To establish the biaxial strain in the (0001) plane that gives BaSr3F8 (R-3m) a minimum direct gap of 7.005 eV, within 0.006 eV, a series of WC calculations is run in SIESTA 5.4.2. The geometries were not optimized with the present method. They had been relaxed with PBEsol in advance. Calculations are available only at -1, -0.5, 0, +0.5 and +1 %.

Starting at 0 %, the calculation gives 6.979 eV. The value lies below the target, but with only one point the direction in which to proceed is undetermined. A run at -1 % gives 7.035 eV.

A straight line through the last two runs reaches the target at about -0.46 %. The nearest available setting lies at -0.5 %, where the result is 7.007 eV. This lies within the tolerance, and no further runs are required.